Choice of the biaxial strain in the (001) plane for a wanted minimum direct gap in KZnF3 (cubic perovskite)

The biaxial strain in the (001) plane is sought at which the minimum direct gap of KZnF3 (cubic perovskite) reaches 5.525 eV, within 0.010 eV. This is answered by calculations with PBEsol in GPAW. No settings other than -0.5, 0, +0.5 and +1 % can be used for the runs.

A first run at 0 % gives 5.498 eV.

The value is too low. Which way to go cannot be told from one run. A second run at −0.5 % gives 5.551 eV.

Between −0.5 % and 0 %, no further settings are available. The target of 5.525 eV falls between their results, but neither is within the tolerance. The closer value, 5.551 eV, is given by −0.5 %. By a straight line between the two results, the target would be reached at about −0.25 %.